Finding a prescribed basal-plane phonon-limited resistivity at 300 K within crystals of three elements

Among 14 crystals of three elements, we seek one with a basal-plane phonon-limited resistivity at 300 K of 20 μΩ cm (within 1 μΩ cm). Candidates are calculated singly, with r2SCAN in the unnamed plane-wave code, until one meets this.

The following table shows the Drude plasma energy of the candidates, as found in earlier calculations.

```
candidate          Drude plasma energy (eV)
TiAl2Ag (P-6m2)                        3.85
SrNiGe3 (I4mm)                         4.80
BaGa3Cu (I4mm)                         5.52
Hf2TiC3 (I4/mmm)                       3.34
ZrNbC2 (R-3m)                          5.70
HfCu2Si2 (I4/mmm)                      3.21
TiTaW2 (P4mm)                          6.38
Y3Zn2Ag (P4/mmm)                       3.69
ScZrN2 (R-3m)                          6.52
TiAl2Rh (P4/mmm)                       4.95
InNiCu2 (P4/mmm)                       6.69
Al3NiRh2 (P4/mmm)                      4.96
ZrTaAl2 (P4/mmm)                       5.34
SrAg2Ge2 (I4/mmm)                      5.28
```

Earlier results for crystals of three elements show that those with a higher Drude plasma energy mostly have a lower basal-plane phonon-limited resistivity at 300 K. This guides the choice of the next candidate.

1. First, ScZrN2 is calculated, giving 13 μΩ cm.
2. Since the value falls short of the target, the next candidate should have a lower Drude plasma energy. This is BaGa3Cu, at 5.52 eV, which yields 20 μΩ cm.

This crystal meets the requirement, and the search is complete.